**Search over biaxial strain in the (001) plane for a target mean nearest-neighbour distance in Ti3IrSi4 (Pm)**

We search for the biaxial strain in the (001) plane at which the mean nearest-neighbour distance of Ti3IrSi4 (Pm) reaches 2.443 Å within 0.002 Å, computing each run with MACE-MPA-0 in MACE. We restrict the calculations to the settings -1, -0.5, 0, +0.5 and +1 %, since the setup admits no others.

At 0 %, the first calculation yields 2.458 Å.

The current value is too high. Since stretching a crystal usually moves its atoms apart, the search moves to −1 %, which gives 2.442 Å. That meets the tolerance, so no further run is needed.